We seek the biaxial strain in the (001) plane that brings the density of MnB (Pnma) to 6.26 g/cm³. The tolerance is 0.01 g/cm³. Calculations use SevenNet-0 in SevenNet 0.13.0. Calculations are available only at 0, +1.5, +3 and +4.5 %.

Run one uses 0 % and gives 6.55 g/cm³. Because stretching a crystal usually lowers its density, a result that is too high points to +1.5 %. That setting gives 6.45 g/cm³.

The last two runs suggest, by a straight line, about +4.4 %. The closest setting we can use is +4.5 %. It yields 6.26 g/cm³. The target is reached within the tolerance. In total, three runs were made.